The aim of this part is to find the biaxial strain in the (0001) plane at which the in-plane stress of SiC (R3m) reaches -6.119 GPa, to within 0.600 GPa, using Tersoff calculations in LAMMPS 22 Jul 2025. Only the settings -1, -0.5, +0.5 and +1 % were available for the runs.

A first run was made at +1 % and gave 5.702 GPa. Physics gives a clear hint here: more stretching needs more tensile stress. With the value too high, the next setting to try was -0.5 %, and it produced -3.022 GPa. A linear estimate from the last two runs puts the target near -1.03 %, so I chose the nearest available setting, -1 %, where the result is -6.161 GPa. As this falls within the allowed deviation from -6.119 GPa, the search stopped here, having taken three runs in total.